# A target density of states near the Fermi level among films with (10-10) faces that contain titanium

Which of 12 films with (10-10) faces that contain titanium has a density of states near the Fermi level of 1.24 states/eV per atom, within 0.03 states/eV per atom? Candidates are calculated one at a time with PBE using Quantum ESPRESSO. For reference, the table gives the mean nearest-neighbour distance of all candidates. The numbers are from earlier calculations.

| candidate | crystal structure | film | mean nearest-neighbour distance (Å) |
|---|---|---|---|
| Ti2NbCN2(10-10) | P-3m1 | 10.6 Å | 2.0546 |
| Ti3CN2(10-10) | P-3m1 | 5.2 Å | 1.9345 |
| Ti3AgO2(10-10) | – | 10 Å, Ag at the surface | 2.1045 |
| Ti(10-10) | P6/mmm | 14.5 Å | 2.6593 |
| Ti2O(10-10) | CdI2 type | 5.2 Å | 2.0264 |
| Ti3Nb(10-10) | – | 11 Å, Nb at the surface | 2.6263 |
| Ti4Co(10-10) | – | 13 Å, Co at the surface | 2.5963 |
| TiFeS2(10-10) | P-3m1 | 5.8 Å | 2.3793 |
| ZrTi2N3(10-10) | P-3m1 | 5.4 Å | 1.9557 |
| TiAl(10-10) | P-3m1 | 10.2 Å | 2.7544 |
| Ti2CN(10-10) | P-3m1 | 5.2 Å | 2.0536 |
| ZrTiN2(10-10) | R-3m | 3.6 Å | 2.0459 |

The choice of candidate relies on earlier results for films with (10-10) faces that contain titanium. In those results, the density of states near the Fermi level is mostly higher where the mean nearest-neighbour distance is larger.

1. The search starts with Ti3AgO2(10-10). The result is 0.77 states/eV per atom.
2. The value is too low. The next crystal, Ti4Co(10-10), has a larger mean nearest-neighbour distance of 2.5963 Å. The result is 1.18 states/eV per atom.
3. The last two results, joined by a straight line, suggest a mean nearest-neighbour distance of about 2.6683 Å. Ti(10-10) is nearest among those left, at 2.6593 Å. It gives 1.22 states/eV per atom.

This crystal meets the target. No further candidates were checked.